## Searching films with (110) faces for a target surface energy

Can one of 15 films with (110) faces reach a surface energy of 2.47 J/m²? A match within 0.10 J/m² counts. We test candidates one after another with LDA, run in SIESTA. For each candidate, the mean nearest-neighbour distance comes from earlier calculations. They are listed here.

| candidate | crystal structure | film | mean nearest-neighbour distance (Å) |
|---|---|---|---|
| HfN(110) | rock salt | 11.3 Å | 2.17 |
| FeNi(110) | P4/mmm | 3.5 Å | 2.36 |
| Ti2C(110) | Fd-3m | 6.4 Å | 2.05 |
| MgCdAg2(110) | Heusler | 9.3 Å | 2.80 |
| TiN(110) | rock salt | 10.4 Å | 2.03 |
| GeSnSe2(110) | Cmc2_1 | 4.2 Å | 2.64 |
| GeSnSb2(110) | I-42d | 8.6 Å | 2.83 |
| AlPt(110) | CsCl type | 17.3 Å | 2.59 |
| AuPd(110) | P4/mmm | 10.0 Å | 2.76 |
| MgZnO2(110) | P4/mmm | 6.4 Å | 2.08 |
| GaCuSe2(110) | I-42d | 7.9 Å | 2.36 |
| NbC(110) | zinc blende | 8.6 Å | 2.03 |
| FeSi2(110) | fluorite | 5.7 Å | 2.27 |
| GaSb(110) | zinc blende | 8.6 Å | 2.63 |
| Li2ZnGe(110) | F-43m | 6.5 Å | 2.54 |

The choice follows a trend seen in earlier results for films with (110) faces. In these crystals, the surface energy mostly falls as the mean nearest-neighbour distance rises. A larger mean nearest-neighbour distance usually means a lower surface energy.

We start with GeSnSb2(110). The result is 0.49 J/m².

Too low. FeSi2(110) has a smaller mean nearest-neighbour distance, namely 2.27 Å, so it comes next. It gives 1.96 J/m².

A linear estimate puts the ideal mean nearest-neighbour distance at about 2.08 Å. Among those left, MgZnO2(110) is nearest with 2.08 Å. It gives 1.24 J/m².

Against expectation, MgZnO2(110) moved the value away from the target. The mean nearest-neighbour distance is only part of the story. We keep looking. To bring the value up, we need a smaller mean nearest-neighbour distance. TiN(110) has 2.03 Å and gives 3.41 J/m².

Draw a straight line through the last two points. It reaches the target at a mean nearest-neighbour distance of roughly 2.05 Å. Ti2C(110), at 2.05 Å, is the closest match left. It gives 2.41 J/m².

So the search has found its crystal. It took five runs.